The search described here concerns the biaxial strain in the (0001) plane at which the in-plane stress of Al10WMo (P312) attains −2.5 GPa, allowing a deviation of 0.6 GPa. It relies on calculations with PBE, run in VASP. Results can be obtained at -2, -1, +1 and +2 %, and at no other settings.

An initial calculation at +1 % yields 2.6 GPa. The result so far is too high. The relation that more stretching needs more tensile stress determines the side on which the search continues, and the calculation at −2 % yields −6.2 GPa.

The last two runs, joined by a straight line, indicate the target at roughly −0.7 %. The closest setting that can be used is −1 %, where the result is −2.9 GPa. With this result the target of −2.5 GPa is met within the tolerance, and the search is complete.